Finding a suitable maximum zone-centre phonon frequency without LO shift among crystals of four elements

This page records a search among 10 crystals of four elements for a maximum zone-centre phonon frequency without LO shift of 542.22 cm⁻¹ (tolerance 20.00 cm⁻¹). Each candidate was calculated individually with PBEsol as implemented in Quantum ESPRESSO 7.5.

Earlier calculations provide the mean nearest-neighbour distance for every candidate, as given in the following table.

| candidate | structure | mean nearest-neighbour distance (Å) |
|---|---|---|
| TiVWC | P6_3mc | 2.27 |
| CaZnAsF | P4/nmm | 2.44 |
| Na2TaNbO6 | P4/mmm | 2.13 |
| Zn2GaPN4 | I-4 | 1.79 |
| BaAlGeH | P3m1 | 2.15 |
| Zn5TeSe2S2 | I-4m2 | 2.41 |
| CaLi2GeO4 | I-42m | 1.89 |
| TiTa2CN2 | P-6m2 | 2.19 |
| YBi2O4F | P4/mmm | 2.35 |
| KLiSnN2 | P-4m2 | 2.24 |

Within crystals of four elements, the mean nearest-neighbour distance and the maximum zone-centre phonon frequency without LO shift have mostly moved in opposite directions in earlier results, those with a larger mean nearest-neighbour distance having a lower maximum zone-centre phonon frequency without LO shift. The next candidate is chosen accordingly.

1. The value obtained for BaAlGeH, the starting candidate, is 1247.64 cm⁻¹.
2. To lower the result, a candidate with a larger mean nearest-neighbour distance is needed. Zn5TeSe2S2, at 2.41 Å, gives 302.04 cm⁻¹.
3. Linear estimate from the last two points: target at a mean nearest-neighbour distance of about 2.34 Å. Closest remaining candidate: YBi2O4F, at 2.35 Å. Result: 547.58 cm⁻¹.

Since the value is within the tolerance, this crystal is identified as the one sought, and no further candidates need to be examined.